At which biaxial strain in the (001) plane does the band gap of Mg2ZnCdS4 (I-42m) reach 2.00 eV, within 0.01 eV? We answer this with PBEsol calculations in GPAW 26.7.0. The structures used here had already been relaxed with another method, PBE. Keep in mind that runs are possible only at -2.4, -1.2, 0, +1.2 and +2.4 %.

The starting run at 0 % comes out at 2.13 eV. Since the result is too high and one run gives no direction, we add a run at −2.4 %. It gives 2.15 eV. That moved us away from the target. The next run is at +2.4 %, on the other side, and gives 2.00 eV. That is within the tolerance, and the search ends here.

All the runs above appear in the table below, in the order in which they were performed.

| strain (%) | band gap (eV) |
|---|---|
| 0 | 2.13 |
| −2.4 | 2.15 |
| 2.4 | 2.00 |